### Looking through crystals that contain oxygen for a target maximum atomic spin moment

Using PBE in CP2K 2026.2, we search 15 crystals that contain oxygen for one with a maximum atomic spin moment of 1.5 μB, allowing a deviation of 0.2 μB. Candidates are calculated one at a time. The structures used here come from an earlier relaxation with PBEsol, not with the method of the present calculations.

For each candidate we already have the density of states near the Fermi level from previous calculations:

```
candidate  structure  DOS within 0.2 eV of the Fermi level (states/eV per atom)
ReWPb2O6       Fm-3m                                                        0.3
Sr2NbRuO6     P4/mmm                                                        0.5
SrRuO3        P4/mbm                                                        1.1
KCrBiO3         Imm2                                                        0.3
La2ScRuO6     P4/mmm                                                        0.3
MgFeO2          R-3m                                                        0.4
La2NiO4       I4/mmm                                                        0.4
Sr2ZrRuO6     P4/mmm                                                        0.5
BaSrRu2O6      Fm-3m                                                        0.5
Zn2CuO3         Imm2                                                        0.7
La2ScVO6      P4/mmm                                                        0.3
VO2         I4_1/amd                                                        0.6
MnZnCd2O4       P3m1                                                        0.1
La2ZrNiO6     P4/mmm                                                        0.2
MnGa2SnO6      P-6m2                                                        0.2
```

We can narrow the search with a trend seen in earlier results for crystals that contain oxygen: those with a higher density of states near the Fermi level mostly have a smaller maximum atomic spin moment. We begin with Zn2CuO3. Its maximum atomic spin moment comes out as 0.0 μB. The value falls short of the target, so we go to a lower density of states near the Fermi level. For Sr2NbRuO6 (density of states near the Fermi level 0.5 states/eV per atom), the result is 0.0 μB. That is too low. Moving to a lower density of states near the Fermi level, we take ReWPb2O6, whose density of states near the Fermi level is 0.3 states/eV per atom. Its result is 1.5 μB. The search ends here, as this crystal matches what we were looking for.